Using PBEsol in GPAW, I searched 14 crystals that contain oxygen for a minimum direct gap of 3.026 eV, within 0.100 eV, one calculation at a time. The atomic positions and cells had been relaxed with r2SCAN before I ran these calculations.

The table gives the mean atomic mass of each candidate, which I knew beforehand:

| candidate | mean atomic mass (u) |
|---|---|
| YGaO3 (Pnma) | 41 |
| Cu2O (Cmcm) | 48 |
| SnSiO4 (Pc) | 35 |
| ZrSiGe2O6 (Amm2) | 36 |
| Sr2ZrTiO6 (P4/mmm) | 41 |
| InBO3 (R-3c) | 35 |
| PtO2 (Pnnm) | 76 |
| BeO (wurtzite) | 13 |
| MgSn2O3 (P3m1) | 52 |
| HfTiO4 (P-4m2) | 48 |
| LaLuSc2O6 (P-3m1) | 50 |
| BaCaTi2O6 (P4/mmm) | 37 |
| YGaO3 (C2/m) | 41 |
| Ga2O3 (Cmcm) | 37 |

Earlier results offer a useful hint for crystals that contain oxygen. Those with a higher mean atomic mass mostly have a smaller minimum direct gap, so I chose with that in mind.

I began with Ga2O3 and got 1.409 eV. The value is too low, so the next candidate has a lower mean atomic mass: BeO, at 13 u, giving 7.503 eV. That is too high, so next comes a crystal with a higher mean atomic mass: ZrSiGe2O6, with 36 u. It gives 3.005 eV. That value is what I was looking for, so the search ends with this crystal.